For Zn2TeS (R3m), the strain along [0001] under uniaxial stress is varied until the volume per atom comes within 0.01 Å³ of 24.15 Å³. All runs use Stillinger-Weber in LAMMPS. No setting other than -1.5, -1, -0.5 and 0 % is open for a run.

Starting at 0 % gives a value of 24.28 Å³. The value so far is too high. It is known that stretching a crystal usually gives it more volume. The next setting is therefore -1 %. It gives 24.15 Å³. This is within the tolerance of the target. The search ends.